At what biaxial strain in the (0001) plane does the volume per atom of HfTi3C3N (R3m) come to 9.97 Å³ (within 0.01 Å³)? To find out, we ran GFN1-xTB calculations in tblite. The available settings are -1.5, -1, -0.5 and 0 %, and no others can be run.

Starting at 0 %, we get 10.10 Å³. The value so far is too high. Since stretching a crystal usually gives it more volume, the next setting to try is -0.5 %, and it gives 10.03 Å³.

From a straight line through the last two points, the target should be at roughly -0.93 %. At -1 %, the nearest setting, we get 9.97 Å³. That lands within the tolerance, so we are done after three runs.